The aim is to identify the pressure for which Be2C (antifluorite) exhibits a density of 2.679 g/cm³ within 0.010 g/cm³. The calculations employ r2SCAN as implemented in VASP. Runs could be performed exclusively at 0, 5, 10, 15 and 20 GPa, and no intermediate settings were considered.

At 0 GPa, the first result is 2.461 g/cm³. The current value is too low. As pressure raises the density, the appropriate next setting is 10 GPa, for which the calculation returned 2.575 g/cm³. A linear estimate from the last two runs gives about 19.1 GPa. The nearest setting that can be used is 20 GPa, yielding 2.678 g/cm³. With this result inside the tolerance, the search is complete after three runs in total.